Determination of the strain along [100] under uniaxial stress that sets the mean nearest-neighbour distance of SiGeO4 (Cmmm)

At which strain along [100] under uniaxial stress does the mean nearest-neighbour distance of SiGeO4 (Cmmm) come to 1.827 Å, to within 0.001 Å? Calculations with vdW-DF-C09 in SIESTA are used to find out. Settings other than 0, +0.5, +1 and +1.5 % cannot be run.

Run 1 at 0 % gives 1.819 Å.

Given that the present value is too low and that stretching a crystal usually moves its atoms apart, the appropriate next setting is +0.5 %. It gives 1.824 Å.

A straight line through the last two points meets the target at about +0.80 %, so the next run is at +1 %, the nearest available setting. It gives 1.827 Å.

The result is within the tolerance, so no further runs are needed. Total: three runs.

All runs are summarised below in the order of execution.

| strain (%) | mean nearest-neighbour distance (Å) |
|---|---|
| 0 | 1.819 |
| 0.5 | 1.824 |
| 1 | 1.827 |